This brief seeks the biaxial strain in the (110) plane that brings the minimum direct gap of Ba2TaInO6 (P4/mmm) to 1.880 eV within 0.009 eV, using PBEsol in the unnamed code. No settings other than -1.5, -1, -0.5 and 0 % are available for calculation.

A first run at 0 % yields 1.983 eV. The first run used a setting at one end of the available range, and its value was too high. Only settings on one side therefore remain, and the next is −1 %, which gives 1.877 eV. This is within the tolerance, so the search ends. An exact value of 1.880 eV would lie at roughly −0.972 %, interpolated between runs.